# Searching films that contain indium for a chosen ionisation energy

This search goes through 11 films that contain indium, calculating one ionisation energy at a time with PBEsol in GPAW 26.7.0, until one comes within 0.05 eV of 5.06 eV. Note the two steps: the structures were relaxed with PBE, and the properties were calculated afterwards with a different method.

The table below collects the band gap of the candidates, taken from earlier calculations.

| candidate | crystal structure | film | band gap (eV) |
|---|---|---|---|
| InCuSe2(110) | I-42d | 8.3 Å | 0.58 |
| GaInBiAs(11-20) | R3m | 6.7 Å | 0.24 |
| InGaZnO4(11-20) | R3m | 5.0 Å | 1.04 |
| In2Si2O7(110) | C2/m | 15.7 Å | 2.15 |
| GaInSb2(11-20) | P3m1 | 4.5 Å | 1.33 |
| GaInSbP(11-20) | R3m | 6.4 Å | 0.24 |
| In3SbAsP(100) | Imm2 | 11.1 Å | 0.45 |
| GaInAsP(11-20) | P3m1 | 6.2 Å | 1.07 |
| GaIn2SbP2(11-20) | P3m1 | 6.4 Å | 0.49 |
| InP(110) | zinc blende | 10.5 Å | 1.00 |
| GaInAs2(11-20) | R3m | 4.2 Å | 1.51 |

For films that contain indium, a larger band gap has mostly gone together with a higher ionisation energy in earlier results, and this helps us decide which candidate to try. The search starts with InGaZnO4(11-20), which gives 5.96 eV. That is too high. Moving to a smaller band gap, we take GaInBiAs(11-20), whose band gap is 0.24 eV. Its result is 4.43 eV. Drawing a straight line through the previous two points, the target should be near a band gap of 0.57 eV. The nearest remaining candidate is InCuSe2(110), at 0.58 eV, which gives 5.06 eV. This result meets the tolerance, so this crystal is the one we wanted.